**Solving for the thickness of a film with (11-20) faces at which Al2AsP (R3m) reaches a target electron affinity**

We seek the thickness of a film with (11-20) faces at which Al2AsP (R3m) has an electron affinity of 4.537 eV, within 0.030 eV. The calculations use revPBE in VASP. The structures used here come from a relaxation with PBEsol. Only the following settings can be computed: 5.9, 9.9, 13.8 and 17.8 Å.

The search begins at 13.8 Å. This gives 4.476 eV. Too low. A single run cannot show the direction. The next run is at 5.9 Å. It yields 5.027 eV. The target lies between the results at 5.9 Å and 13.8 Å. So the next run is at 9.9 Å, between them. It gives 4.539 eV. That lies within the tolerance. The search took three runs.